The question here is which of 12 crystals that contain nitrogen has a band gap of 1.80 eV, within 0.10 eV. The band gap is calculated with PBEsol in VASP, one candidate at a time. The structures used here are not relaxed with the same method. They were relaxed earlier with PBE. The table below gives the mean atomic mass of every candidate, which is known beforehand.

```
candidate          mean atomic mass (u)
YAl2InN4 (P3m1)                      39
InAlN2 (P3m1)                        42
AlN (zinc blende)                    20
Ti3Si3N8 (P-6)                       24
TiWN2 (P-3m1)                        65
SiGeN2O (Cm)                         29
ZrW5N6 (P-31m)                       91
Sc2AlN3 (C2/m)                       26
Y2ScIn3N6 (Pm)                       54
YSc4N5 (C2/m)                        34
HfNbN2 (P-6m2)                       75
Sr3CrN3 (P6_3/m)                     51
```

In earlier results for crystals that contain nitrogen, the band gap was mostly smaller when the mean atomic mass was higher. The next candidate is chosen with this in mind. First we calculate Sc2AlN3, which gives 0.35 eV. Too low. Moving to a lower mean atomic mass, the search takes AlN, at 20 u, which returns 3.17 eV. Drawing a straight line through the last two results, we expect the target near a mean atomic mass of 23 u. Ti3Si3N8, with 24 u, is the nearest remaining candidate and gives 1.84 eV. The target of 1.80 eV is met by Ti3Si3N8, at 1.84 eV, after three runs.